We have 12 crystals of four elements. We want one with a minimum optical phonon frequency of 26.7 cm⁻¹, give or take 5.0 cm⁻¹. Each candidate is calculated in turn, using PET-OMAD-S in UPET. To guide the choice, we use the mean atomic mass. It is known for all candidates, as listed below.

```
candidate	mean atomic mass (u)
GaHgSbTe (R3m)	130
GaIn3AsN3 (P3m1)	66
AlGa7Sb2As6 (R3)	76
InCd2AgSe4 (I-42m)	95
K2HgSnTe4 (I-42m)	113
TaNbWC3 (I4mm)	82
GaAuSiSe4 (I-4)	87
Ti2RuMoN2 (Imm2)	53
Zn4GaHgOs2 (R-3m)	114
TiTaNbN3 (P3m1)	61
Al2GaAsN2 (I-4m2)	38
TaNbMo4P6 (Cm)	70
```

Among crystals of four elements, a higher mean atomic mass mostly goes with a lower minimum optical phonon frequency. This guides our choice.

We start with GaAuSiSe4. The result is 34.0 cm⁻¹. Too high, so the next pick has a higher mean atomic mass. That is InCd2AgSe4, at 95 u, and it comes out at 37.5 cm⁻¹. InCd2AgSe4 did not behave as the rule of thumb predicts. Its result lies further from the target. So more than the mean atomic mass is at play. On to the next step. Since the value exceeds the target, the next candidate should have a higher mean atomic mass. This is K2HgSnTe4, at 113 u, which yields 27.4 cm⁻¹. This crystal is the one we were looking for.